We want to know the pressure at which NiPt (P4/mmm) has a density of states near the Fermi level of 1.84 states/eV per atom, to within 0.01 states/eV per atom. The runs below were done with AM05 in Elk. The crystal structures were relaxed beforehand with a different method, PBEsol. Keep in mind that runs exist for 0, 4, 8 and 16 GPa only.

The search begins with a run at 0 GPa. The result is 1.95 states/eV per atom. With the first run at the edge of the range and its value too high, there is just one direction left. We continue with 4 GPa and obtain 1.90 states/eV per atom.

The last two runs, joined by a straight line, point to about 8.8 GPa. The nearest available setting is 8 GPa. It gives 1.84 states/eV per atom. The result lies within the tolerance, and no further runs are needed.